We want to find the biaxial strain in the (001) plane at which Sr2HfTiO6 (P4mm) has a mean nearest-neighbour distance of 2.134 Å, give or take 0.002 Å. The runs use MACE-MPA-0+D3(BJ) in MACE. Only the following settings are available for runs: 0, +1.5, +3 and +4.5 %.

Running at 0 % first, we obtain 2.095 Å.

The result so far is too low. Since stretching a crystal usually moves its atoms apart, the next run moves to +3 %, which gives 2.123 Å.

A linear estimate from the last two runs suggests +4.2 %. The nearest setting on offer is +4.5 %, and it gives 2.135 Å.

The result falls within the tolerance, which completes the search.

The runs described above are collected below in the order they were made.

```
strain (%)  mean nearest-neighbour distance (Å)
0                                         2.095
3                                         2.123
4.5                                       2.135
```